Sought: the thickness of a film with (101) faces that gives Sc2Co (I4/mcm) a mean nearest-neighbour distance of 2.52 Å, within 0.01 Å. All runs were made with SevenNet-l3i5 in SevenNet 0.13.0. No settings other than 4.2, 6.3, 8.4 and 10.5 Å were considered in the calculations.

The search is started at 6.3 Å, where 2.48 Å is obtained.

The result lies below the target. To find the direction, a second run is performed at 4.2 Å, which yields 2.44 Å.

The search is turned to the other side, to 10.5 Å, because the last step went the wrong way. The result is 2.54 Å.

The target is enclosed by the runs at 6.3 Å and 10.5 Å. The intermediate setting 8.4 Å is therefore used, and 2.51 Å is obtained.

This value lies within the tolerance, so the search was concluded after four runs.